Task: find the biaxial strain in the (0001) plane that brings the minimum direct gap of GaInSeS (P3m1) to 1.013 eV. The result may deviate by 0.040 eV. We compute with PBE+D3(BJ) in Quantum ESPRESSO. The available settings are -2.4, -1.2, +1.2 and +2.4 %. No others can be used.

First run: at -2.4 %, the value is 1.092 eV. An extreme setting was tried first. The value there is too high. Only one direction is left open. Setting +1.2 % is run next. It yields 0.466 eV. Between -2.4 % and +1.2 %, the value passes the target. So we run at -1.2 %. This gives 0.875 eV. No available setting meets the target of 1.013 eV. It falls between the results for -2.4 % and -1.2 %. These two settings are neighbours. Neither is close enough. The nearer one is -2.4 % at 1.092 eV. Linear interpolation puts the target near -2.0 %.